A target mean nearest-neighbour distance for Zr5Sn3Se (P6_3/mcm): search over the biaxial strain in the (0001) plane

For Zr5Sn3Se (P6_3/mcm), a mean nearest-neighbour distance of 2.8251 Å is wanted, within 0.0020 Å. The biaxial strain in the (0001) plane that gives it is found from PET-OMAD-S calculations in UPET. The runs are limited to -1.6, -0.8, 0, +0.8 and +1.6 %.

At 0 %, a first value of 2.8336 Å is obtained. -0.8 % is chosen next. The reason is that the current value is too high and stretching a crystal usually moves its atoms apart. The run at -0.8 % gives 2.8244 Å. With this, the tolerance is met after two runs. No further runs are made.